This section determines, by PET-OMAD-S calculations in UPET, the strain along [001] under uniaxial stress for which the mean nearest-neighbour distance of CuBiTeO (P4/nmm) is 2.4918 Å, within 0.0004 Å. The setting can take only the values -3, -1.5, 0, +1.5 and +3 %, and no others are available for calculation.

The first run, at 0 %, gives 2.4896 Å. At this stage the result was too low. It is known that stretching a crystal usually moves its atoms apart. Accordingly, the search moved to +3 %, where the calculated value was 2.4942 Å.

Drawing a straight line through the two latest results gives about +1.4 % for the target. The run is made at +1.5 %, the nearest available setting, and yields 2.4918 Å. As this is within the tolerance of the target value, no further runs were made. The search required three runs.